### Finding the biaxial strain in its plane that sets the ionisation energy of ZrHfSe4 (single layer)

The target is an ionisation energy of 5.678 eV for ZrHfSe4 (single layer), with a tolerance of 0.010 eV. The biaxial strain in its plane is varied, and each setting is calculated with PBEsol in GPAW. Only the values 0, +1, +2 and +3 % can be sampled in the calculations.

The starting point is +3 %. It gives 5.769 eV. Run one used the outermost setting, and the value came out too high. The remaining settings are all on one side. The search moved to +2 %. This run gave 5.683 eV. This meets the target of 5.678 eV within the tolerance. The search ends.